**Screening of crystals that contain gallium for a target band gap**

Among 11 crystals that contain gallium, one with a band gap of 0.968 eV, within 0.040 eV, was sought. The band gap was calculated for one candidate at a time with PySCF at the LDA level. The calculations were based on structures relaxed in advance with PBE+D3(BJ). The following table lists the candidates together with their known mean atomic mass.

```
candidate           mean atomic mass (u)
YGaSe3 (P3m1)                         79
NbGaSe2S2 (Pm)                        64
Ga3InTe4 (P3m1)                      104
Ga3InSe4 (P3m1)                       80
Ga4Te2SeS (P3m1)                      81
AlGa3Te2SeS (P3m1)                    75
Ga2TeSe (P3m1)                        87
ScGaO3 (P3m1)                         33
Ga3InTeSe3 (P3m1)                     86
Ga3InS4 (P3m1)                        57
Ga4TeSeS2 (P3m1)                      69
```

In earlier results for crystals that contain gallium, candidates with a higher mean atomic mass mostly showed a smaller band gap. The search is directed accordingly.

The calculations began with Ga2TeSe, whose band gap came out as 0.169 eV. The value falls short of the target. Accordingly, Ga3InS4, whose mean atomic mass is lower at 57 u, was calculated next and yielded 0.987 eV. The target of 0.968 eV is thus met within the tolerance, and the search is concluded after two runs.